**Solving for the pressure at which Ba2LaTaO6 (C2/m) reaches a target maximum zone-centre phonon frequency without LO shift**

The question is at which pressure the maximum zone-centre phonon frequency without LO shift of Ba2LaTaO6 (C2/m) reaches 797.2 cm⁻¹. A tolerance of 3.0 cm⁻¹ is allowed. Calculations with r2SCAN in the unnamed plane-wave code answer it. Only the following settings can be computed: 0, 2.5, 5 and 10 GPa.

We start at 0 GPa. The result is 783.6 cm⁻¹. An extreme setting was tried first. The value there is too low. Only one direction is left open. Setting 5 GPa is run next. It yields 812.9 cm⁻¹. A straight line through the last two runs reaches the target at about 2.3 GPa. The nearest available setting is 2.5 GPa. It gives 798.8 cm⁻¹. This matches the target of 797.2 cm⁻¹ within the tolerance. The search ends after three runs.